The target is a maximum zone-centre phonon frequency without LO shift of 145.0 cm⁻¹, within 20.0 cm⁻¹. There are 14 crystals of two elements to choose from. Candidates are calculated one by one, using rev-vdW-DF2 in CP2K. The mean atomic mass is already available for all candidates. The table gives it.

```
candidate            mean atomic mass (u)
Hf2Cd (I4/mmm)                        156
HgSe (P3_221)                         140
NbS2 (CdI2 type)                       52
SiO2 (I4/mcm)                          20
WO3 (ReO3 type)                        58
BaTe (rock salt)                      132
CaPt2 (cubic Laves)                   143
TaAs (I4_1md)                         128
BaSe3 (Cmcm)                           94
TaGe2 (I4/mmm)                        109
TaS2 (R3m)                             82
CoSi2 (fluorite)                       38
VC (P6_3/mmc)                          31
HgTe (P3_221)                         164
```

Earlier results for crystals of two elements show a trend. Those with a higher mean atomic mass mostly have a lower maximum zone-centre phonon frequency without LO shift. This guides the choice.

1. The search begins with HgSe. The maximum zone-centre phonon frequency without LO shift is 202.1 cm⁻¹.
2. Too high. The next candidate needs a higher mean atomic mass. That is Hf2Cd, at 156 u. Its result is 139.1 cm⁻¹.

This crystal meets the target of 145.0 cm⁻¹. The search is complete.